We have 10 crystals of space group R3m and want one whose band gap is 0.32 eV, give or take 0.07 eV. The band gap is calculated with HSE06+D3(BJ) in VASP, one candidate at a time. Before these calculations, we relaxed all structures with PBE+D3(BJ).

The table gives the known mean atomic mass of each candidate.

<table>
<tr><th>candidate</th><th>mean atomic mass (u)</th></tr>
<tr><td>BiSbTe3</td><td>142.7</td></tr>
<tr><td>Al2SeS</td><td>41.2</td></tr>
<tr><td>Hg2AsI</td><td>150.8</td></tr>
<tr><td>Zn2PI</td><td>72.2</td></tr>
<tr><td>Zn2AsI</td><td>83.1</td></tr>
<tr><td>CdI2</td><td>122.1</td></tr>
<tr><td>Bi2TeSeS</td><td>131.3</td></tr>
<tr><td>GaSe</td><td>74.3</td></tr>
<tr><td>Cd2AsI</td><td>106.7</td></tr>
<tr><td>Mg2AsI</td><td>62.6</td></tr>
</table>

Among crystals of space group R3m, a higher mean atomic mass has mostly gone with a smaller band gap in earlier results, so that is our guide here.

We began with CdI2, whose band gap comes out at 3.24 eV. The value is too high, so we went for Hg2AsI, which has a higher mean atomic mass of 150.8 u. It gives 0.00 eV. A straight line through the last two results puts the target at a mean atomic mass of about 148.0 u. Of the candidates left, BiSbTe3 comes closest, with 142.7 u, and it gives 0.32 eV. This is the one we were looking for, found after three runs.